At what biaxial strain in the (11-20) plane is the band gap of Ga3InP4 (R3m) equal to 0.78 eV, within 0.02 eV? PBEsol calculations in VASP give the answer. Runs are possible only at the following settings: 0, +0.8, +1.6 and +2.4 %.

The first run, at 0 %, gives 1.01 eV.
Starting at the extreme setting left a value that is too high. Every remaining setting lies on one side. The next run uses +1.6 % and gives 0.77 eV.
Close enough to the target. Search finished after two runs.
Interpolation puts the exact value of 0.78 eV at about +1.533 %.